### Share of Y replaced by In required for a specified lattice parameter a in YCuO2 (R-3m)

This memo records a search for the share of Y replaced by In at which YCuO2 (R-3m) has a lattice parameter a of 3.3063 Å, within 0.0100 Å, using PBEsol in VASP. Calculations can be carried out for 0, 33.3, 66.7 and 100 % only, and at no other setting.

Starting at 0 %, the calculation gives 3.5114 Å. The first run used an end setting of the range and the result was too high. Only settings on one side remain. The next run uses 33.3 %, which gives 3.4529 Å.

The last step went in the right direction but not far enough. The next run is at 100 %, further on. It gives 3.3101 Å. The result meets the target of 3.3063 Å within tolerance. The search ends after three runs.